The question here is at which share of Cl replaced by Br the lattice parameter a of Mg2PCl (P-6m2) reaches 4.51 Å, within 0.01 Å. We answer it with PET-OMAD-S+D3(BJ) calculations in UPET 0.3.1. The available settings are limited to 0, 33.3, 66.7 and 100 %.

We start at 66.7 % and get 4.47 Å. The result falls short of the target, but one point alone gives no direction. A second run at 0 % yields 4.41 Å. Wrong direction. Switching to the other side, at 100 %, we get 4.51 Å. The result is close enough to the target, so we are done after three runs.

To close this part, the table below shows each of the runs in turn, in the order they were made.

| share replaced (%) | a (Å) |
|---|---|
| 66.7 | 4.47 |
| 0 | 4.41 |
| 100 | 4.51 |